Selecting a crystal by its transverse speed of sound from among crystals of two elements

Which of the 12 crystals of two elements reaches a transverse speed of sound of 8.408 km/s, within 0.100 km/s? The candidates are calculated in turn with PBEsol, using the unnamed code. Earlier calculations give the volume per atom for each candidate, as shown below.

```json
[
  {"candidate": "NiSi2", "structure": "fluorite", "volume per atom (Å³)": 13.04},
  {"candidate": "Fe3As", "structure": "Pm-3n", "volume per atom (Å³)": 11.65},
  {"candidate": "TiAg3", "structure": "P6_3/mmc", "volume per atom (Å³)": 16.65},
  {"candidate": "OsPb", "structure": "P2_13", "volume per atom (Å³)": 18.72},
  {"candidate": "YC2", "structure": "P6/mmm", "volume per atom (Å³)": 9.65},
  {"candidate": "GeC7", "structure": "P-43m", "volume per atom (Å³)": 7.08},
  {"candidate": "W3Ge4", "structure": "I4/mmm", "volume per atom (Å³)": 14.96},
  {"candidate": "Ni3Pd", "structure": "Cu3Au type", "volume per atom (Å³)": 11.54},
  {"candidate": "VW3", "structure": "Cmmm", "volume per atom (Å³)": 15.04},
  {"candidate": "Si7Ge", "structure": "Pm", "volume per atom (Å³)": 20.32},
  {"candidate": "FeBi2", "structure": "I4/mcm", "volume per atom (Å³)": 22.19},
  {"candidate": "CdTe", "structure": "zinc blende", "volume per atom (Å³)": 34.16}
]
```

For crystals of two elements, earlier results indicate that a larger volume per atom mostly goes with a lower transverse speed of sound, and the choice of candidates is guided by this.

1. The calculation for Si7Ge, the first candidate, yields 4.650 km/s.
2. The result falls short of the target. The next candidate therefore has a smaller volume per atom: YC2 (9.65 Å³), which gives 4.190 km/s.
3. Against expectation, the result for YC2 is further from the target than before. Other factors besides the volume per atom must play a role. We continue. Since the value lies below the target, GeC7 follows, with its smaller volume per atom of 7.08 Å³. It yields 8.341 km/s.

After three runs, GeC7 is found to have 8.341 km/s, which meets the target of 8.408 km/s.